**Finding the biaxial strain in the (001) plane that gives GeSn (zinc blende) a chosen strain normal to the plane**

What biaxial strain in the (001) plane brings the strain normal to the plane of GeSn (zinc blende) to −1.2 %? We accept anything within 0.3 % and find it with r2SCAN calculations in VASP 6.6.1. The settings we can run are -3, -1.5, +1.5 and +3 %, and those are the only ones available to us.

We begin at +3 %, which gives −2.6 %. The value so far is too low. We know that a crystal that is stretched in a plane usually gets thinner across it, so the next setting should be on the side this points to. That is −1.5 %, and it gives 1.3 %. If we draw a straight line through the last two points, it hits the target near +1.4 %. So we run at +1.5 %, the closest available setting, and get −1.3 %. That is within the tolerance, and the search stops after three runs.

To keep track, this is the full list of runs, in the order they were done.

| strain (%) | normal strain (%) |
|---|---|
| 3 | −2.6 |
| −1.5 | 1.3 |
| 1.5 | −1.3 |